Here the question was which of 12 crystals that contain boron reaches a mean nearest-neighbour distance of 2.1187 Å, to within 0.0200 Å. The candidates were done one after another with PBE in Quantum ESPRESSO.

The table below gives the mean atomic mass of each candidate, which was known in advance.

```
candidate    structure  mean atomic mass (u)
AlGa2BAs2N2       P3m1                    44
In4B3P7             Cm                    51
AlGa2B2P5          R3m                    34
FeCo2NiB2           Cm                    42
Ti3VB4              Pm                    30
Ga3B2SbAs4         R3m                    65
Sr2MgB2O6         C2/m                    29
In3B5C            Amm2                    46
Al2InBN4          P3m1                    29
ZrRh3B2         P6/mmm                    70
InBSb2             R3m                    92
B4SbAs3          P-43m                    49
```

Earlier results for crystals that contain boron show that those with a higher mean atomic mass mostly have a larger mean nearest-neighbour distance. That gives a sensible way to choose which candidate to try.

I started with ZrRh3B2, which gives 2.3257 Å. This is more than the target, which points toward a lower mean atomic mass. In4B3P7, with 51 u, gives 2.1780 Å. That is too high, so the next candidate should have a lower mean atomic mass: In3B5C, with a mean atomic mass of 46 u. It gives 1.9565 Å. The last two results, joined by a straight line, reach the target at a mean atomic mass near 50 u. B4SbAs3 is the nearest remaining candidate, at 49 u, and comes out at 2.1261 Å. This crystal is the answer, since its result is within the tolerance of the target.